At which biaxial strain in the (0001) plane does the density of LaYAl2O6 (R32) come to 6.18 g/cm³, within 0.02 g/cm³? Calculations with PBEsol in VASP answer this. At present, the runs are limited to -2, -1, 0, +1 and +2 %.

The search opens with a run at 0 %, which gives 6.00 g/cm³. It is known that stretching a crystal usually lowers its density. With the current value too low, the next setting is −2 %, and it gives 6.18 g/cm³. This is within the tolerance, so the search ends here.